This record addresses the following question: at which pressure does the mean nearest-neighbour distance of SrTi2PbO6 (P4/mmm) reach 2.1346 Å, within 0.0030 Å? The answer is determined by calculations with revPBE in SIESTA 5.4.2. Calculations are available only at the following settings: 0, 5, 10 and 20 GPa.

Starting at 0 GPa, the value obtained is 2.1532 Å. As pressure usually brings the atoms closer together, and the value obtained so far was too high, the search continued with 5 GPa. The result was 2.1327 Å.

The result is close enough to 2.1346 Å, so no further runs are needed. The search took two runs. For reference, interpolation between the runs gives about 4.54 GPa for exactly 2.1346 Å.